On the share of As replaced by Sb required for a given lattice parameter a of Be2SiSnAs4 (I-4)

The aim is to find the share of As replaced by Sb at which the lattice parameter a of Be2SiSnAs4 (I-4) equals 5.689 Å, within a tolerance of 0.020 Å. The calculations use PET-MAD-S 1.6 in UPET. The set of settings at which calculations were possible is limited to 0, 25, 50, 75 and 100 %.

A first run is made at 100 %, giving 5.916 Å. A value that is too high at an extreme setting leaves only one direction open. Accordingly, 75 % was examined next, and it gave 5.806 Å. A linear estimate from the last two runs places the target near 48 %. The closest setting that can be used is 50 %, and there the value is 5.699 Å. The result is therefore within the tolerance, and the search concludes.